## Finding the strain along [0001] under uniaxial stress at which TiS (NiAs type) reaches a target uniaxial stress

The aim is to find the strain along [0001] under uniaxial stress at which TiS (NiAs type) has a uniaxial stress of -3.91 GPa, to within 0.40 GPa. The runs use PBEsol in GPAW 26.7.0. Keep in mind that runs are restricted to -1.6, -0.8, +0.8 and +1.6 %.

The search begins at +1.6 %, with a result of 4.10 GPa. We are too high at the moment. Since more stretching needs more tensile stress, -0.8 % is the sensible next step. It comes out at -2.03 GPa. The last two runs, joined by a straight line, point to about -1.54 %. So the next run is at -1.6 %, the nearest setting available, and it gives -4.03 GPa. Good enough. The search is finished.